Calculations with PBEsol in the unnamed code are used to find the pressure at which the minimum direct gap of Lu2Ge2O5 (P-3m1) matches 0.80 eV, with a tolerance of 0.02 eV. Runs were possible at 0, 1.5, 3, 4.5 and 6 GPa only, and the discussion below is confined to these settings.

A first run is made at 0 GPa, yielding 0.85 eV.

With the initial run placed at the end of the range and its result lying above the target, every remaining candidate setting lies on a single side. Of these, 3 GPa is taken next, and it gives 0.69 eV.

Drawing a straight line through the two most recent results, the target would be met at approximately 0.9 GPa. The calculation is therefore made at 1.5 GPa, the nearest available setting, and gives 0.74 eV.

The search ends without a setting that meets the tolerance. The settings 0 GPa and 1.5 GPa are adjacent, and their results enclose the target of 0.80 eV, but both lie outside the permitted deviation. The closest result is that of 0 GPa, namely 0.85 eV. Interpolating linearly between the two gives an estimate of about 0.7 GPa.